## Which of the crystals that contain germanium has the wanted band gap

Which of 14 crystals that contain germanium has a band gap of 3.208 eV, within 0.100 eV? To find out, I calculated the band gap with HSE06@PBE in GPAW 26.7.0 for one candidate after another. The geometries were relaxed with r2SCAN+D3(BJ) in a separate step before I ran these calculations.

I already had the mean atomic mass of each candidate. The list follows.

```
candidate	mean atomic mass (u)
Ge2H2O3 (R-3)	27.9
SiGeS4 (Pccm)	38.2
GeSnS4 (I4_1/a)	53.3
MgGeO3 (P4mm)	29.0
GeSnSe2S2 (Pm)	68.9
GeC (P6_3/mmc)	42.3
CdGeBr6 (R3)	83.1
GeSnSe3S (P3m1)	76.7
ZrGeTe4 (Cmc2_1)	112.4
GeSe2 (Ibam)	76.9
GeSn3Se4S4 (P-3m1)	72.7
Ge3Se2S4 (P-1)	56.0
GeSn3Se8 (P2/m)	88.4
Si3GeC2O4 (C2)	24.5
```

In my earlier results for crystals that contain germanium, those with a higher mean atomic mass mostly have a smaller band gap. I used this to guide the choice, but only within crystals that contain germanium.

The first candidate was GeSe2. Its band gap came out as 1.729 eV. Since the result was too low, the next candidate needed a lower mean atomic mass. I chose GeSnS4, with 53.3 u, and got 2.049 eV. That is too low, so I moved to a crystal with a lower mean atomic mass: SiGeS4, at 38.2 u. It gave 3.262 eV. This crystal is the one I was looking for, so the search ends here.